The elastic constant C44 of 11 crystals of space group P4/mmm that contain nitrogen is calculated one by one with PBEsol (VASP) until one reaches 34.9 GPa within 5.0 GPa. Candidates with their formation energy, as calculated before:

| candidate | formation energy (eV/atom) |
|---|---|
| ScAl2InN4 | -0.96 |
| Sc2InBN4 | -0.60 |
| CaMg2BiN | -0.76 |
| ZrHfN2 | -1.97 |
| Zr2CN | -1.50 |
| TiSiCN | -0.45 |
| Na2AgN | 0.19 |
| Nb2CN | -0.94 |
| YAlN2 | -1.18 |
| Li5MoP2N | -0.50 |
| YSc2AlN4 | -1.71 |

The choice of candidates relies on earlier results for crystals of space group P4/mmm that contain nitrogen, in which a higher formation energy has mostly come with a lower elastic constant C44. Start with Nb2CN: 146.1 GPa. Above target, so higher formation energy next: Na2AgN, formation energy 0.19 eV/atom, gives 7.6 GPa. This is too low, so the next candidate has a lower formation energy: TiSiCN, with -0.45 eV/atom. It gives 115.1 GPa. End of search, no crystal found. Bounds on formation energy implied by the results and the guiding rule: -0.45 eV/atom to 0.19 eV/atom. No untried candidate lies inside these bounds. Closest: Na2AgN (7.6 GPa).